Work function across films that contain niobium: search for a target value

Using VASP with PBE, candidates from 11 films that contain niobium are calculated one by one until one has a work function of 3.78 eV within 0.03 eV.

Earlier calculations give the mean nearest-neighbour distance of each candidate:

```
candidate         crystal structure                     film  mean nearest-neighbour distance (Å)
Nb5Re2Mo3(100)                    –   8 Å, Re at the surface                                2.664
TaNb3V2N6(10-10)              P-62m                    4.3 Å                                2.037
Nb2W3(110)                        –  11 Å, Nb at the surface                                2.752
Nb3CN2(010)                    Immm                    8.9 Å                                2.160
Ta2NbC3(010)                   Immm                    6.7 Å                                2.165
HfNb2C3(100)                   C2/m                    9.6 Å                                2.185
TaNbTeC(100)                   Imm2                    4.8 Å                                2.260
HfNbC2(010)                    Pmmn                    9.1 Å                                2.197
NbW2(001)                    I4/mmm                    4.8 Å                                2.681
Nb3Fe2(110)                       –  12 Å, Fe at the surface                                2.590
TiNbAl6(010)                   C2/m                    5.8 Å                                2.700
```

Among films that contain niobium, earlier results show that a larger mean nearest-neighbour distance mostly goes with a larger work function, and the choice follows this.

The first candidate is NbW2(001), and its work function comes out as 3.93 eV. That is too high, so a crystal with a smaller mean nearest-neighbour distance is next: Nb3Fe2(110), whose mean nearest-neighbour distance is 2.590 Å. It gives 4.01 eV. This time the rule fails: Nb3Fe2(110) moves away from the target, so more than mean nearest-neighbour distance is at play. The search proceeds. Since the result exceeds the target, TaNbTeC(100) follows, with a smaller mean nearest-neighbour distance of 2.260 Å, and yields 4.08 eV. Contrary to the rule of thumb, TaNbTeC(100) takes the result away from the target, showing that mean nearest-neighbour distance is not the whole story. Searching continues. Since the result exceeds the target, TaNb3V2N6(10-10) follows, with a smaller mean nearest-neighbour distance of 2.037 Å, and yields 3.78 eV. This is the crystal that was looked for. It meets 3.78 eV, and the search needed four runs.